Using TPSS in VASP 6.6.1, we searched for the strain along [111] under uniaxial stress at which the volume per atom of Li2Te (antifluorite) equalled 23.265 Å³ within 0.010 Å³. The available settings were -0.5, 0, +0.5 and +1 %, and no calculations were made between or beyond them.

The search started with a run at -0.5 %, which gave 23.117 Å³. At this stage the value was too low. It is known that stretching a crystal usually gives it more volume. The search therefore continued with +0.5 %, and the result was 23.261 Å³. The value was within the tolerance of the target, which ended the search.